**Looking through films with (101) faces that contain silicon for a given work function**

We're looking among 9 films with (101) faces that contain silicon for one with a work function of 4.892 eV, give or take 0.040 eV. Each candidate is calculated with PBEsol in GPAW 26.7.0, one after the other. We can start from what earlier calculations tell us, namely the mean nearest-neighbour distance of each candidate:

```
candidate      crystal structure                    film  mean nearest-neighbour distance (Å)
Ta2Si(101)                I4/mcm                   9.7 Å                                 2.57
Zr2Si(101)                I4/mcm                   4.1 Å                                 2.68
NiRuSi4(101)              P4/mmm                   6.4 Å                                 2.31
Re2Si(101)                I4/mmm                  11.1 Å                                 2.51
LaMn2Si2(101)             I4/mmm                  11.1 Å                                 2.47
W3Si4Ge2(101)                  –  9 Å, Ge at the surface                                 2.57
W3Si4As2(101)                  –  9 Å, As at the surface                                 2.58
CoPtSi4(101)              P4/mmm                  12.8 Å                                 2.33
WSi2(101)                 I4/mmm                   5.9 Å                                 2.54
```

Among films with (101) faces that contain silicon, a larger mean nearest-neighbour distance has mostly gone with a smaller work function in earlier results, so we can use the mean nearest-neighbour distance as a guide.

1. The first candidate is LaMn2Si2(101), which gives 4.619 eV.
2. The result is below the target, so we pick a crystal with a smaller mean nearest-neighbour distance, namely CoPtSi4(101) at 2.33 Å, and get 4.879 eV.

That meets the target of 4.892 eV within the tolerance, so this crystal is the answer. The search took two runs.